Calculations with PBEsol in Quantum ESPRESSO were run for AlBAs2 (P-4m2) to find the strain along [100] under uniaxial stress giving a volume per atom of 18.032 Å³, within 0.009 Å³. Only the settings -0.5, 0, +0.5 and +1 % were accessible to the calculations.

The first run, at +1 %, gave 18.148 Å³.
Because stretching a crystal usually gives it more volume, a value that was too high pointed towards +0.5 %. The run at +0.5 % gave 18.091 Å³.
A straight line through the last two runs reached the target at about -0.02 %. The nearest available setting was 0 %, which gave 18.034 Å³.
This was within the tolerance, and the search ended there.